Calculations with PBE in Quantum ESPRESSO 7.5 are used to find a pressure for CaMn2AsP (P3m1). At that setting, the density should equal 4.83 g/cm³ within 0.03 g/cm³. The choice of setting is limited. A run can be made at 0, 2, 4 and 8 GPa only.

A first calculation at 0 GPa yields 4.29 g/cm³.

The current value is too low. We recall that pressure raises the density. This points to 2 GPa as the next setting, and the calculation gives 4.44 g/cm³.

A straight line through the two latest results suggests about 7.2 GPa. Since 8 GPa is the nearest setting, we run there. It gives 4.84 g/cm³.

The result is close enough to 4.83 g/cm³. The search is complete after three runs.